### Choice of a crystal among crystals that contain phosphorus by band gap

Which of 11 crystals that contain phosphorus has a band gap of 2.5 eV, within 0.1 eV? The band gap is calculated with RPBE in SIESTA 5.4.2, one candidate at a time. The geometries used here had been relaxed with PBEsol.

The mean atomic mass of each candidate is already known:

| candidate | structure | mean atomic mass (u) |
|---|---|---|
| Zr4P4C | I4/mmm | 55.64 |
| AlGa2In2P5 | R3m | 55.09 |
| Al2Ga5As6P | R3m | 63.08 |
| Al3As2P | I-4m2 | 43.63 |
| Li4PC2N3 | Amm2 | 12.48 |
| TaWMoP3 | P3m1 | 92.28 |
| AlGa5P6 | Pm | 46.79 |
| AlInAsP | Pm | 61.92 |
| Al5SbP4 | I-4 | 38.06 |
| AlIn5AsP5 | P3m1 | 69.24 |
| AlInSbP | R3m | 73.63 |

Earlier results for crystals that contain phosphorus show that those with a higher mean atomic mass mostly have a smaller band gap. This guides the choice among the candidates.

1. First comes Al3As2P. Its band gap is 1.6 eV.
2. The value is too low. With a lower mean atomic mass of 12.48 u, Li4PC2N3 is next and gives 2.5 eV.

This is the crystal that was looked for, and the search stops here.